Problem: find the biaxial strain in the (0001) plane for which the Fermi velocity of NbN (NiAs type) equals 4.76 ×10⁵ m/s within a tolerance of 0.01 ×10⁵ m/s. Calculations use PBEsol in the unnamed code. Consider only -1, 0, +1 and +2 %, since runs at any other setting are not possible here.

The first run, at 0 %, gives 4.73 ×10⁵ m/s.

Too low. To learn which way to move, a second run follows at -1 %, giving 4.67 ×10⁵ m/s.

The last step went the wrong way. The next run is therefore at +1 %, on the other side, and gives 4.76 ×10⁵ m/s.

With 4.76 ×10⁵ m/s at +1 %, the search is complete after three runs.